Task: find the biaxial strain in the (0001) plane at which the maximum atomic spin moment of VWSe2S2 (P3m1) reaches 0.139 μB, within 0.050 μB. Calculations with LDA in SIESTA answer this. Geometries were taken from PBE+D3(BJ) relaxations done before these calculations. Runs are possible only at 0, +1, +2 and +3 %.

At 0 %, the first result is 0.000 μB. Already at an end of the range, the first run gave a value that is too low. That leaves settings on one side only. Next is +2 %, which gives 0.372 μB. By a linear estimate, the target lies near +0.7 %. The next run uses the nearest setting, +1 %, and returns 0.227 μB. The search ends without a match. Between the neighbouring settings 0 % and +1 % the target of 0.139 μB is crossed, yet both results miss the tolerance. +1 % comes closest, at 0.227 μB. Linear interpolation puts the target near +0.6 %.